The task: find the strain along [100] under uniaxial stress that gives Al2SbP (P-4m2) a uniaxial stress of −1.83 GPa, within 0.30 GPa. We use PBE in VASP. Only the settings -2.4, -1.2, +1.2 and +2.4 % are available for a run, and the search stays within them.

We start at −1.2 % and obtain −1.16 GPa. The current result is too high. Since more stretching needs more tensile stress, the next run moves to −2.4 %, which gives −2.42 GPa. Neither −2.4 % nor −1.2 % reaches the target within the tolerance, although their results lie on either side of −1.83 GPa, and no setting exists between them. The search therefore reports −2.4 %, the closer of the two, with −2.42 GPa. Connecting the two results by a straight line gives about −1.8 % for the target.